# Screening crystals of space group R-3c by effective hole mass

Here 11 crystals of space group R-3c are searched for an effective hole mass of 0.601 mₑ, within 0.050 mₑ, with one candidate at a time calculated by mBJ in VASP 6.6.1. Structural relaxation preceded these calculations and was done with r2SCAN. The table below summarises the band gap of the candidates, known from earlier calculations.

| candidate | band gap (eV) |
|---|---|
| InBO3 | 4.94 |
| ZnSe3C | 0.68 |
| AgNO3 | 2.48 |
| LaAlO3 | 4.40 |
| CdCS3 | 1.59 |
| TlBO3 | 2.12 |
| SeO3 | 1.98 |
| LiTaO3 | 4.61 |
| YAlO3 | 6.10 |
| LiNbO3 | 3.27 |
| ZnCO3 | 6.11 |

Since earlier results for crystals of space group R-3c show a larger band gap mostly going with a larger effective hole mass, the candidates are chosen accordingly. First comes TlBO3, with an effective hole mass of 1.528 mₑ. Since the result is too high, the next candidate has a smaller band gap. This is ZnSe3C, at 0.68 eV, and it gives 0.582 mₑ. The crystal thus meets the target within the tolerance, and the search ended.